Among 14 crystals of space group I-42m, one with a maximum zone-centre phonon frequency without LO shift of 338.08 cm⁻¹, within 20.00 cm⁻¹, was sought. Each candidate was calculated in turn with PBE in VASP. Values of the mean nearest-neighbour distance from earlier calculations are given below for all candidates.

<table>
<tr><th>candidate</th><th>mean nearest-neighbour distance (Å)</th></tr>
<tr><td>ScZn2CuSe4</td><td>2.481</td></tr>
<tr><td>Zr2HfTiSe8</td><td>2.586</td></tr>
<tr><td>In4As3P</td><td>2.627</td></tr>
<tr><td>KLi2PS4</td><td>2.318</td></tr>
<tr><td>SrTi2SnO6</td><td>2.108</td></tr>
<tr><td>Ti2InAgO6</td><td>2.053</td></tr>
<tr><td>NaLaZr2O6</td><td>2.195</td></tr>
<tr><td>MgZn3O4</td><td>1.992</td></tr>
<tr><td>Zr2HfTiS8</td><td>2.449</td></tr>
<tr><td>NiSi3P4</td><td>2.212</td></tr>
<tr><td>TiTl2CdTe4</td><td>2.883</td></tr>
<tr><td>Zn2AlCuSe4</td><td>2.446</td></tr>
<tr><td>GaInTl2Se4</td><td>2.722</td></tr>
<tr><td>K3NbO8</td><td>1.859</td></tr>
</table>

Previous results for crystals of space group I-42m indicated that the maximum zone-centre phonon frequency without LO shift mostly fell as the mean nearest-neighbour distance rose, those with a larger mean nearest-neighbour distance having a lower maximum zone-centre phonon frequency without LO shift. The search followed this.

First, TiTl2CdTe4 was calculated: 265.12 cm⁻¹.

The result was too low. Next came GaInTl2Se4, with a smaller mean nearest-neighbour distance of 2.722 Å, which gave 239.03 cm⁻¹.

With GaInTl2Se4, the result moved away from the target despite its mean nearest-neighbour distance. The rule of thumb did not hold here, and the search went on. Being too low, the result pointed to a smaller mean nearest-neighbour distance. Zr2HfTiSe8 (2.586 Å) was calculated next and gave 274.50 cm⁻¹.

A linear estimate from the last two results pointed to a mean nearest-neighbour distance of about 2.342 Å. The nearest remaining candidate was KLi2PS4 (2.318 Å), which gave 519.01 cm⁻¹.

From the last two results, a linear estimate placed the target near a mean nearest-neighbour distance of 2.516 Å. The candidate closest to this, ScZn2CuSe4 with 2.481 Å, gave 271.29 cm⁻¹.

A straight line through the last two results put the target at a mean nearest-neighbour distance of about 2.437 Å. Of the candidates left, Zn2AlCuSe4 came nearest, at 2.446 Å, and gave 332.89 cm⁻¹.

This crystal met the target within the tolerance, so the search ended here.